# Tuning the density of BiSbSe3 (Pnma) by strain along [010] under uniaxial stress

Calculations with PBE+D3(BJ), carried out in VASP, are used to find the strain along [010] under uniaxial stress that brings the density of BiSbSe3 (Pnma) to 7.10 g/cm³, within 0.01 g/cm³. Of all possible settings, only -3, -2, -1 and 0 % are covered by calculations.

At -1 %, the starting point, the result is 7.04 g/cm³. It is known that stretching a crystal usually lowers its density. With the current value too low, the next run uses -3 % and yields 7.10 g/cm³. With that, the result lies within the tolerance, and the search stops after two runs.